Calculations with PBEsol in GPAW 26.7.0 search 10 crystals of three elements for a band gap of 3.4 eV, within 0.1 eV, one candidate at a time. The structures we use had previously been relaxed with a different method, PBE.

We already know the mean atomic mass of every candidate and list it below.

```json
[
  {"candidate": "Pd5SnPb", "structure": "R3m", "mean atomic mass (u)": 122.57},
  {"candidate": "SnPbSe2", "structure": "P4/nmm", "mean atomic mass (u)": 120.96},
  {"candidate": "LaNbO4", "structure": "P2/c", "mean atomic mass (u)": 49.30},
  {"candidate": "Zr3HfO8", "structure": "P-4m2", "mean atomic mass (u)": 48.35},
  {"candidate": "SiGe2Sn", "structure": "P-4m2", "mean atomic mass (u)": 73.01},
  {"candidate": "ScAl2N3", "structure": "Cm", "mean atomic mass (u)": 23.49},
  {"candidate": "KYS2", "structure": "R-3m", "mean atomic mass (u)": 48.03},
  {"candidate": "HfSi2N4", "structure": "Cc", "mean atomic mass (u)": 41.53},
  {"candidate": "SrAgBi", "structure": "P6_3/mmc", "mean atomic mass (u)": 134.82},
  {"candidate": "V6PdPt", "structure": "P4/mmm", "mean atomic mass (u)": 75.89}
]
```

For crystals of three elements, earlier results link a higher mean atomic mass to a smaller band gap in most cases, and the search relies on this link.

A calculation for SrAgBi, the first candidate, yields 0.0 eV. The value lies below the target, and LaNbO4, with a lower mean atomic mass of 49.30 u, comes next. The calculation yields 3.3 eV. This meets the target of 3.4 eV, so this crystal is the one sought.